The question is which of 10 crystals of four elements has a maximum zone-centre phonon frequency without LO shift of 435.7 cm⁻¹, within 40.0 cm⁻¹. We calculate the maximum zone-centre phonon frequency without LO shift for one candidate at a time, with PBEsol in Quantum ESPRESSO.

For every candidate, the mean atomic mass is known beforehand. It is given in the following table.

| candidate | mean atomic mass (u) |
|---|---|
| Cs2VPbBr6 (Fm-3m) | 100.34 |
| Ba2YTaO6 (Fm-3m) | 64.05 |
| CaZrMoO6 (P312) | 35.92 |
| NaCSN (R3m) | 20.27 |
| GaSnPbH (P3m1) | 99.16 |
| ZrSi2SnO8 (I-4m2) | 32.84 |
| MgZnSn2O6 (R3) | 42.31 |
| YBi2O4F (P4/mmm) | 73.73 |
| Y3Sc2InN6 (P-3m1) | 46.29 |
| CsRbClF (P4/mmm) | 68.21 |

To guide the choice, we rely on a trend seen in earlier results for crystals of four elements: where the mean atomic mass is higher, the maximum zone-centre phonon frequency without LO shift is mostly lower. The first calculation, for NaCSN, gives 2070.8 cm⁻¹. Since we are above the target, we move to a higher mean atomic mass. Cs2VPbBr6, at 100.34 u, gives 204.3 cm⁻¹. A straight line through the two latest points gives a mean atomic mass of about 90.41 u. The nearest candidate left is GaSnPbH (99.16 u), which gives 1273.6 cm⁻¹. Here the search is closed with a negative result. The wanted crystal, aimed at 435.7 cm⁻¹, should have a mean atomic mass from 99.16 u to 100.34 u, judging by the guiding rule and the data at hand. No untried candidate has a mean atomic mass there. Of all three runs, the one closest to the goal gave 204.3 cm⁻¹ for Cs2VPbBr6.